Which pressure gives Ge2Sn2TeSe3 (P4/mmm) a density of 6.38 g/cm³, to within 0.01 g/cm³? Calculations with LDA in CP2K 2026.2 are used to find out. Consider only 0, 0.5, 1 and 2 GPa, since runs at any other setting are not possible here.

We begin at 0.5 GPa and obtain 6.33 g/cm³.
The value so far is too low. Since pressure raises the density, the next setting is 2 GPa. It gives 6.48 g/cm³.
From the last two runs, a linear estimate gives 1.00 GPa. The run at the nearest setting, 1 GPa, yields 6.38 g/cm³.
The tolerance is satisfied, and the search is complete.